**TiS (NiAs type): adjusting the strain along [1-100] under uniaxial stress to set the Fermi velocity**

To find the strain along [1-100] under uniaxial stress at which TiS (NiAs type) has a Fermi velocity of 2.777 ×10⁵ m/s (within 0.006 ×10⁵ m/s), I ran PBEsol calculations in the unnamed plane-wave code. Runs are restricted to the following settings: -3.6, -2.4, -1.2 and 0 %.

I started at 0 %, which gives 2.758 ×10⁵ m/s. The first result, taken at the outermost setting, was under the target. The search can only move one way from there, so −2.4 % followed, giving 2.799 ×10⁵ m/s. A linear estimate from the last two points puts the target near −1.1 %. The closest setting that can be run is −1.2 %, and it gives 2.774 ×10⁵ m/s. With this result inside the tolerance, the search is complete after three runs.